We calculate the ionisation energy of 14 films that contain silicon one by one with PBE in VASP until one reaches 5.089 eV within 0.100 eV. For each candidate, the band gap is already known from earlier calculations:

```
candidate       crystal structure                              film  band gap (eV)
Si5SnC6(10-10)               P31m                             4.8 Å            0.2
SiGeO4(010)                  Cmmm                            15.5 Å            2.1
Si3Sn(10-10)                P-3m1                  10.5 Å, H-capped            0.3
Si2Ge(100)                   C2/m                   5.9 Å, H-capped            1.5
Si3Ge5C2(010)                  Cm                             7.3 Å            0.3
Si2SeO3(001)                    –            7 Å, Se at the surface            2.4
Si6SnC(11-20)                 R3m                             3.8 Å            0.2
Si5S2O8(0001)                   –             9 Å, S at the surface            2.9
SiGe(010)                      Cm                   4.0 Å, H-capped            2.0
MgSiN2(100)                Pna2_1                            13.3 Å            2.2
ZnSiN2(11-20)                P3m1                            10.7 Å            0.9
CuSi2P3(11-20)               P3m1                             3.7 Å            0.9
Si3F(111)                       –  10 Å, H-capped, F at the surface            0.9
MgSiO3(001)                  Pnma                             9.7 Å            3.4
```

The choice follows a trend from earlier results for films that contain silicon: where the band gap is larger, the ionisation energy is mostly higher as well. The search starts at Si2SeO3(001), whose ionisation energy is 6.439 eV. This is too high, so we turn to a crystal with a smaller band gap: ZnSiN2(11-20), with 0.9 eV, which gives 5.027 eV. The value lies within the tolerance, so this is the crystal in question and no further candidates need checking.